### Choice of biaxial strain in the (001) plane for a target mean nearest-neighbour distance of LaFe4P12 (Im-3)

Runs with PBEsol in Quantum ESPRESSO determine at which biaxial strain in the (001) plane the mean nearest-neighbour distance of LaFe4P12 (Im-3) comes to 2.2739 Å, within 0.0010 Å. Runs can be made at 0, +0.75, +1.5 and +2.25 % and at no other settings.

The run at 0 % comes first and gives 2.2659 Å. As the value is too low and stretching a crystal usually moves its atoms apart, the next run uses +1.5 %. The result is 2.2775 Å. A straight line through the two latest results meets the target near +1.03 %, so +0.75 % is run next. It gives 2.2717 Å. The target of 2.2739 Å lies between the results for +0.75 % and +1.5 %, which are neighbouring settings, yet neither result is within tolerance. The search ends without a match. The nearest result, 2.2717 Å, comes from +0.75 %. Linear interpolation places the target at about +1.03 %.